For LiInI2Br2 (P2/m), we want the biaxial strain in the (100) plane that gives a density of 4.75 g/cm³ within 0.01 g/cm³. Calculations with PBE+D3(BJ) in GPAW settle this. Runs are possible only at the following settings: -1, 0, +1 and +2 %.

At -1 %, the first result is 4.89 g/cm³.

The current result is too high. We know that stretching a crystal usually lowers its density, so we move to +1 %, and the value there is 4.75 g/cm³.

This result is close enough to 4.75 g/cm³, so we stop here.